Screening crystals that contain hafnium for a given formation energy

Which of the 15 crystals that contain hafnium has a formation energy within 0.100 eV/atom of -1.565 eV/atom? I calculated the candidates in turn with r2SCAN, using VASP 6.6.1. Earlier calculations provide the mean nearest-neighbour distance for every candidate, as shown in the following table.

| candidate | mean nearest-neighbour distance (Å) |
|---|---|
| HfTaSi (P4/nmm) | 2.716 |
| Zr4HfO10 (R-3m) | 2.193 |
| Hf4CoP (P4/mcc) | 2.669 |
| MgHf2ZnO6 (R3) | 2.028 |
| ZrHfN2 (C2) | 2.244 |
| Zr2HfO6 (I4/mmm) | 2.193 |
| HfSi2SnO8 (P2) | 1.821 |
| HfTiCl6 (Fm-3m) | 2.446 |
| HfWC2 (P4/mmm) | 2.227 |
| Hf2TeN2 (P-3m1) | 2.332 |
| HfTiNb2C4 (R3m) | 2.232 |
| HfTiPb2O6 (P4mm) | 2.049 |
| Hf4Ti4C5 (C2/m) | 2.173 |
| HfTi3Si8 (Amm2) | 2.499 |
| Zr3HfS8 (Cmmm) | 2.667 |

The choice of the next candidate is guided by earlier results for crystals that contain hafnium, in which a larger mean nearest-neighbour distance mostly coincided with a higher formation energy.

For the first candidate, HfSi2SnO8, the formation energy comes out as -2.714 eV/atom.

The value is too low. Moving to a larger mean nearest-neighbour distance, the next candidate was HfTiPb2O6, with 2.049 Å, and it gave -2.718 eV/atom.

This result for HfTiPb2O6 runs against the expected trend, so the mean nearest-neighbour distance cannot be relied on entirely. Since the result is below the target, I chose a crystal with a larger mean nearest-neighbour distance, namely Hf2TeN2 (2.332 Å), which gave -1.704 eV/atom.

Draw a straight line through the last two points. It reaches the target at a mean nearest-neighbour distance of roughly 2.371 Å. HfTiCl6, at 2.446 Å, is the closest match left. It gives -1.859 eV/atom.

Contrary to the expected trend, HfTiCl6 took the result further from the target. The mean nearest-neighbour distance alone does not decide the outcome. Since the result is below the target, I chose a crystal with a larger mean nearest-neighbour distance, namely Zr3HfS8 (2.667 Å), which gave -1.496 eV/atom.

With this result, the crystal sought has been found, after five runs.